Determination of the biaxial strain in the (001) plane at which MnCoNi6 (P4/mmm) attains a prescribed maximum atomic spin moment

It is asked at which biaxial strain in the (001) plane the maximum atomic spin moment of MnCoNi6 (P4/mmm) reaches 3.105 μB, within 0.005 μB. The question is answered by calculations with PBEsol in Quantum ESPRESSO 7.5. The settings open to calculation are restricted to -1.6, -0.8, 0, +0.8 and +1.6 %.

The starting point is 0 %, for which 3.163 μB is found. The result lies above the target, and one run does not indicate the direction of change. A second run is therefore made at +1.6 %, giving 3.211 μB.

A straight line through the last two runs reaches the target at about -1.93 %. The nearest available setting is -1.6 %, which gives 3.104 μB. This is within the tolerance, and the search ends.